For LiF (rock salt), I searched for the pressure that gives a lattice parameter a of 3.8584 Å within 0.0100 Å, using calculations with PBE in Quantum ESPRESSO. The settings available to me were 0, 5, 10, 15 and 20 GPa, and no others.

At 0 GPa, where I began, the value came out as 4.0652 Å.

The value so far was too high. Since pressure usually shortens the lattice parameters, I moved to 10 GPa, which gave 3.9106 Å.

From a linear estimate based on the last two runs, the target should be at about 13.4 GPa. I ran the closest available setting, 15 GPa, and got 3.8552 Å.

The result is within the tolerance, which ended the search after three runs.